Locating a target minimum direct gap within a set of crystals that contain aluminium

The aim was to identify, among 11 crystals that contain aluminium, a crystal whose minimum direct gap is 0.692 eV to within 0.100 eV, with each candidate calculated in turn by LDA in CP2K 2026.2. For each candidate, the table below gives the volume per atom obtained in earlier calculations.

| candidate | structure | volume per atom (Å³) |
|---|---|---|
| AlBP2 | R3m | 15.5 |
| Al3InO6 | R-3 | 9.9 |
| ScAlGaN3 | Cm | 11.7 |
| ScAlO3 | I4/mcm | 9.0 |
| Al2GaB3As6 | P3m1 | 17.6 |
| ScAlCu2O4 | P2/m | 10.9 |
| Mg2Al2Se5 | P-3m1 | 22.7 |
| Sc2AlGaO6 | R3 | 9.9 |
| YAl2BiO6 | R32 | 10.1 |
| Al8As5P3 | Pm | 21.4 |
| Al4AsP3 | Amm2 | 20.6 |

Among crystals that contain aluminium, a larger volume per atom has mostly gone with a smaller minimum direct gap in earlier results, and the choice of candidates is guided by this. For the first candidate, YAl2BiO6, the calculation gives 2.429 eV. As the result is too high, Al2GaB3As6 was taken next because of its larger volume per atom, 17.6 Å³, and it gives 0.197 eV. A linear estimate from the last two results places the target near a volume per atom of 15.9 Å³. The closest remaining candidate is AlBP2, with 15.5 Å³. It gives 1.604 eV. The search therefore concludes without finding a suitable crystal. According to the guiding rule and the values obtained so far, the volume per atom of the wanted crystal should lie between 15.5 Å³ and 17.6 Å³, but every untried candidate lies outside this window. The nearest value, 0.197 eV, was found for Al2GaB3As6.